Finding a set mean nearest-neighbour distance among crystals that contain nitrogen

Target: a mean nearest-neighbour distance of 2.171 Å, within 0.007 Å. Candidates: 8 crystals that contain nitrogen. Each is calculated in turn with MACE-MPA-0 in MACE. The mean atomic mass of each candidate is already known:

| candidate | mean atomic mass (u) |
|---|---|
| Mg3SiGe2P3N3 (P31m) | 31.8 |
| Zr2VN3 (P-3m1) | 45.9 |
| Ti2V2CN (Pm) | 37.3 |
| Al2Ga5InN8 (P-42m) | 39.3 |
| MoN (P6_3/mmc) | 55.0 |
| W5Mo2N7 (P-6m2) | 86.4 |
| Sc2GaN3 (I4/mmm) | 33.6 |
| NbCr2N3 (Immm) | 39.8 |

For crystals that contain nitrogen, mean atomic mass and mean nearest-neighbour distance mostly rise together: a higher mean atomic mass, a larger mean nearest-neighbour distance. This guides which candidate comes next.

The first candidate is Al2Ga5InN8. Its mean nearest-neighbour distance is 1.946 Å. That is too low. So the next candidate has a higher mean atomic mass: W5Mo2N7, with 86.4 u. It gives 2.167 Å. This is the one that was looked for, with the target of 2.171 Å met.